## Strain along [001] under uniaxial stress needed for a given transverse strain in CdAl2O4 (spinel)

Goal: find the strain along [001] under uniaxial stress at which the transverse strain of CdAl2O4 (spinel) reaches -0.641 %, within 0.060 %. Calculations with PBEsol in VASP. We can compute at -1.6, -0.8, +0.8 and +1.6 %, and at no setting in between.

First run at +0.8 % gives -0.319 %. Current result: too high. Because a crystal that is stretched in one direction usually shrinks across it, +1.6 % is the setting to try next. The run gives -0.634 %. Close enough to the target of -0.641 %. Search finished.